Calculations with PET-MAD-S 1.6 in UPET 0.3.1 are used to determine the share of Ga replaced by In at which GaN (zinc blende) has a mean nearest-neighbour distance of 1.99 Å, to within 0.01 Å. Calculations are available only at the following settings: 0, 25, 50, 75 and 100 %.

The search opens with a run at 100 %, which gives 2.16 Å. Starting from an end setting, the search obtained a value above the target, so only settings on the opposite side remain under consideration. Of these, 50 % is taken next and gives 2.02 Å. The change was in the right direction but too small, so we go on to 0 % and obtain 1.95 Å. Fitting a straight line to the last two results gives an estimate of about 29 %. The nearest available choice is 25 %, where the calculation returns 1.98 Å. With the result now inside the tolerance, the search ends. It required four runs in all.